Using VASP 6.6.1 and PBEsol+U, a series of runs was performed on MgZnTeSe (Pmm2) to locate the biaxial strain in the (001) plane at which its volume per atom equals 27.28 Å³ within 0.01 Å³. Results can be obtained at 0, +0.5, +1 and +1.5 %, but not at intermediate or further settings.

The search begins at 0 %, where the result is 27.08 Å³. The result up to this point is too low. Given that stretching a crystal usually gives it more volume, the setting +1 % is taken next, and it gives 27.28 Å³. This value meets the target within the tolerance, and the search is therefore complete.